For Li6BiP (P-6m2), which biaxial strain in the (0001) plane gives an in-plane stress of 0.633 GPa, within 0.100 GPa? We answer this with calculations in UPET, using PET-OMAD-S. The choice of settings is limited to -1.5, -0.75, +0.75 and +1.5 %, and no further values can be calculated.

Starting at +1.5 %, we obtain 1.333 GPa. So far the result is too high. Given that more stretching needs more tensile stress, the setting on the side indicated is +0.75 %, and it yields 0.697 GPa. That is close enough to the target to count, and the search ends here.